## Screening of crystals that contain titanium for a chosen volume per atom

Which of 12 crystals that contain titanium comes to a volume per atom of 11.71 Å³, within 0.40 Å³? Calculations with MACE-MPA-0 in MACE 0.3.16, made one candidate at a time, answer this.

The following table gives the known mean atomic mass for every candidate.

```json
[
  {"candidate": "MgTiO3", "structure": "Cm", "mean atomic mass (u)": 24.0},
  {"candidate": "ZrTiSi2", "structure": "Cmmm", "mean atomic mass (u)": 48.8},
  {"candidate": "TiTaGe2O6", "structure": "P4/mmm", "mean atomic mass (u)": 47.0},
  {"candidate": "Sr4TiRuO8", "structure": "Cmmm", "mean atomic mass (u)": 44.8},
  {"candidate": "TiAlRh", "structure": "P3m1", "mean atomic mass (u)": 59.3},
  {"candidate": "LuTiGe", "structure": "P4/nmm", "mean atomic mass (u)": 98.5},
  {"candidate": "ZrTiPb2O6", "structure": "I4/m", "mean atomic mass (u)": 64.9},
  {"candidate": "Ti2Nb3N5", "structure": "P-6m2", "mean atomic mass (u)": 44.4},
  {"candidate": "Y4Ti2MnCuO12", "structure": "P-1", "mean atomic mass (u)": 38.1},
  {"candidate": "TiRh3", "structure": "Cu3Au type", "mean atomic mass (u)": 89.1},
  {"candidate": "La2TiAlS6", "structure": "P4/mmm", "mean atomic mass (u)": 54.5},
  {"candidate": "HfTiO4", "structure": "I4_1md", "mean atomic mass (u)": 48.4}
]
```

For crystals that contain titanium, earlier results indicate that the volume per atom is mostly larger where the mean atomic mass is higher. I chose the candidates accordingly. A first calculation for ZrTiPb2O6 gave 13.55 Å³. This is too high, so I turned to a crystal with a lower mean atomic mass: ZrTiSi2, whose mean atomic mass is 48.8 u. It gave 16.38 Å³. Contrary to the rule, ZrTiSi2 took the value further from the target, which shows that the mean atomic mass alone does not decide. As the result was above the target, the next candidate needed a lower mean atomic mass. MgTiO3, with 24.0 u, gave 10.23 Å³. A straight line through the last two results put the target at a mean atomic mass of about 30.0 u. Of the remaining candidates, Y4Ti2MnCuO12 came nearest (38.1 u) and gave 11.97 Å³. With this result inside the tolerance, this crystal is the one sought, found after four runs.